To identify a crystal with a bulk modulus of 26.52 GPa (tolerance 4.00 GPa) among 14 crystals of space group R3m, candidates were calculated sequentially with PBEsol in VASP 6.6.1.

Values of mean nearest-neighbour distance for each candidate, from earlier calculations, are listed below.

| candidate | mean nearest-neighbour distance (Å) |
|---|---|
| Al2GaIn2Sb5 | 2.69 |
| Rb2K2ZnP2 | 2.86 |
| GeSnSeS | 2.73 |
| Na2Li2SeS | 2.68 |
| ZnCdO2 | 2.02 |
| Mg2TeS | 2.54 |
| Na2Li2TeSe | 2.82 |
| Ti2Si3C5 | 1.92 |
| NbAg3TeS3 | 2.43 |
| In4SbAs2P | 2.63 |
| GaAl3As4 | 2.46 |
| Al3BAs4 | 2.31 |
| Sc2Ni2SnTe | 2.58 |
| InBAsP | 2.14 |

The selection uses a trend from earlier results for crystals of space group R3m: where the mean nearest-neighbour distance is larger, the bulk modulus is mostly lower. Starting with GaAl3As4, the result is 71.56 GPa. Since the value is above the target, GeSnSeS is chosen next for its larger mean nearest-neighbour distance of 2.73 Å. It yields 49.14 GPa. The result exceeds the target. The next candidate has a larger mean nearest-neighbour distance: Rb2K2ZnP2 (2.86 Å), which gives 17.20 GPa. The linear estimate is a mean nearest-neighbour distance of about 2.82 Å. Among the candidates not yet calculated, Na2Li2TeSe is closest with 2.82 Å. It gives 25.85 GPa. The result matches the target, which identifies this crystal as the one sought and ends the search.